## Biaxial strain in the (0001) plane as a control parameter for the maximum zone-centre phonon frequency without LO shift of VMoN2 (P-3m1)

For VMoN2 (P-3m1), the biaxial strain in the (0001) plane required to bring the maximum zone-centre phonon frequency without LO shift to 644.59 cm⁻¹, within 4.00 cm⁻¹, was established by a series of PBEsol calculations with the unnamed code. Only the settings -3, -1.5, 0, +1.5 and +3 % could be sampled in the calculations.

A value of 685.07 cm⁻¹ resulted from the initial run at -3 %. The first run sat at the edge of the available settings and exceeded the target. The search therefore moved inward to -1.5 %, where the result was 664.75 cm⁻¹. From a straight line through the two most recent points, the target is expected at about 0.0 %. The run at 0 %, the nearest available setting, yielded 645.45 cm⁻¹. This result agrees with the target within the tolerance, so that no further runs were required.